Picking from crystals of space group Immm by formation energy

The question now is which of 10 crystals of space group Immm has a formation energy of -1.719 eV/atom, to within 0.090 eV/atom. I calculate the formation energy with PBE in Quantum ESPRESSO 7.5, one candidate at a time.

Here is the volume per atom of each candidate, as found in earlier calculations.

```
candidate   volume per atom (Å³)
HfTa3O8                   12.210
La3Si2N3O4                12.088
Lu2InN3                   13.196
Hf3Ti4N7                  10.612
ZrTi2N3                   10.506
Co2NiSi6                  12.912
HfV3O8                    10.655
TaNbAl2O8                 10.564
BiSbSe3                   27.790
HfNb3O8                   12.190
```

Earlier results tell me that, for crystals of space group Immm, the formation energy mostly follows the volume per atom. This guides which candidate I try next.

To begin, I calculate Lu2InN3 and obtain a formation energy of -1.172 eV/atom.

That is too high, so I turn to a crystal with a smaller volume per atom: ZrTi2N3, at 10.506 Å³. It gives -1.697 eV/atom.

The result lies within the tolerance of the target, which makes this the crystal I wanted.